# Finding the share of S replaced by Se that gives SrS (rock salt) its wanted maximum zone-centre vibration frequency

Which share of S replaced by Se gives SrS (rock salt) a maximum zone-centre vibration frequency of 147.4 cm⁻¹, within 4.0 cm⁻¹, is the question here, and calculations with PET-OMAD-S in UPET 0.3.1 settle it. Only the settings 0, 25, 50, 75 and 100 % enter the calculations, so the answer must come from among them.

A first run at 75 % returns 166.8 cm⁻¹. The first value is too high, but the way down is not yet clear. A run at 25 % gives 196.6 cm⁻¹. The last step goes the wrong way, so the next run lies on the other side, at 100 %, and gives 145.4 cm⁻¹. With this result inside the tolerance, the search concludes.

The following table collects each run in turn, from first to last.

| share replaced (%) | max. vibration at Γ (cm⁻¹) |
|---|---|
| 75 | 166.8 |
| 25 | 196.6 |
| 100 | 145.4 |